### The strain along [001] under uniaxial stress at which InSb (Pmna) reaches a given uniaxial stress

Let us ask at what strain along [001] under uniaxial stress the uniaxial stress of InSb (Pmna) equals −2.653 GPa, allowing a tolerance of 0.300 GPa. The answer comes from calculations with HSE06, made in the unnamed plane-wave code. We are restricted to the settings -3, -1.5, +1.5 and +3 %, since these are the only ones for which calculations can be run.

We begin at +1.5 % and obtain 1.508 GPa.
It helps here to recall that more stretching needs more tensile stress. The value obtained so far is too high, so the next run uses −1.5 %, on the side this indicates, and yields −0.946 GPa.
Drawing a straight line through the last two results, we expect the target at about −3.6 %. The closest setting we can use is −3 %. It gives −2.858 GPa.
The result meets the target of −2.653 GPa within the tolerance, which ends the search after three runs.